We ask at which biaxial strain in the (001) plane the volume per atom of Ba2TiSnO6 (P4mm) reaches 13.1 Å³, within 0.1 Å³, and answer this with PET-OMAD-S calculations in UPET 0.3.1. Runs are available at -2, -1, 0, +1 and +2 % and at no other settings.

A first run at 0 % returns 13.4 Å³. The value so far is too high. Since stretching a crystal usually gives it more volume, the next run moved to -2 %, which gave 13.1 Å³. The result falls within the tolerance, so this setting is the one we keep.